### Finding the biaxial strain in the (0001) plane that gives HfSiGe2O8 (P3) a chosen volume per atom

For HfSiGe2O8 (P3), we want the biaxial strain in the (0001) plane that gives a volume per atom of 19.718 Å³ within 0.060 Å³. Calculations with CHGNet 0.3.0 in the chgnet package settle this. Runs are possible only at the following settings: -1.2, 0, +1.2 and +2.4 %.

At -1.2 %, the first result is 18.980 Å³.

The current result is too low. We know that stretching a crystal usually gives it more volume, so we move to 0 %, and the value there is 19.361 Å³.

A straight line through the two latest results hits the target at about +1.1 %. The closest setting is +1.2 %, with a result of 19.742 Å³.

This result is close enough to 19.718 Å³, so we stop here.